Finding the strain along [001] under uniaxial stress at which ZrHf3O8 (Pmm2) reaches a target transverse strain

Target: a transverse strain of −0.066 % ± 0.010 % for ZrHf3O8 (Pmm2). Runs with LDA in VASP 6.6.1 vary the strain along [001] under uniaxial stress until the target is met. Runs are possible only at -1, -0.5, +0.5 and +1 %.

The first run, at +1 %, gives −0.113 %.

Because a crystal that is stretched in one direction usually shrinks across it, a value that is too low calls for a step toward −0.5 %. That run yields 0.060 %.

A linear estimate places the target at about +0.59 %. Since +0.5 % is the nearest available setting, the next run uses it and gives −0.059 %.

The result is close enough to the target of −0.066 %. The search stops here.

Here are the runs, listed in the order in which they were carried out.

| strain (%) | transverse strain (%) |
|---|---|
| 1 | −0.113 |
| −0.5 | 0.060 |
| 0.5 | −0.059 |